### Finding a target ionisation energy among films that contain tin

We search 9 films that contain tin for an ionisation energy of 5.4 eV within 0.1 eV, running PBE in VASP 6.6.1 for one candidate after another. The crystal structures were relaxed beforehand with PBEsol. The table lists the band gap of each candidate, taken from earlier calculations.

| candidate | crystal structure | film | band gap (eV) |
|---|---|---|---|
| SnSiO4(010) | Cmmm | 16.1 Å | 1.5 |
| Si2GeSn(11-20) | P3m1 | 4.0 Å, H-capped | 2.5 |
| Sn3Se2S(10-10) | P-3m1 | 7.2 Å | 0.7 |
| GeSn2C(11-20) | R3m | 5.8 Å | 0.2 |
| SnSO(001) | P2_13 | 5.7 Å | 0.6 |
| SiGe2Sn(10-10) | P6_3mc | 14.3 Å, H-capped | 0.3 |
| SrSnS3(010) | Pnma | 7.7 Å | 1.1 |
| Ge3Sn2Te3Se2(010) | Cm | 4.2 Å | 0.5 |
| HfSnO4(010) | – | 10 Å, O at the surface | 1.4 |

Among films that contain tin, a larger band gap has mostly gone with a higher ionisation energy in earlier results. The search uses this to pick candidates. The first candidate is SiGe2Sn(10-10), with an ionisation energy of 4.3 eV. The value falls short. SrSnS3(010), with a larger band gap of 1.1 eV, is tried next and gives 5.5 eV. It is the crystal that was looked for, found after two runs.